## Searching among crystals of space group P4/nmm for a given volume per atom

The task is to find, among 8 crystals of space group P4/nmm, a crystal whose volume per atom is 15.9 Å³ within 0.2 Å³. Each candidate is calculated in turn with vdW-DF3-opt1, using Quantum ESPRESSO. We start from the following table, which gives the known mean atomic mass of each candidate.

```
candidate  mean atomic mass (u)
ZrNiGe2                    73.8
Cd2TeSe                   107.8
ZrPtGe2                   107.9
TaPd                      143.7
WO3                        58.0
ZrCuGe2                    75.0
ZrCoGe2                    73.9
PbO                       111.6
```

In earlier results for crystals of space group P4/nmm, those with a higher mean atomic mass have mostly had a larger volume per atom, so we choose candidates with this in mind.

The first candidate is Cd2TeSe, whose volume per atom comes out at 25.0 Å³. Since the value is too high, we choose WO3, with a lower mean atomic mass of 58.0 u, and obtain 14.0 Å³. The straight line through the last pair of results reaches the target at a mean atomic mass of about 66.6 u. We therefore take ZrNiGe2, whose mean atomic mass is 73.8 u, and find 15.9 Å³. That matches the target of 15.9 Å³, so this crystal is the one sought.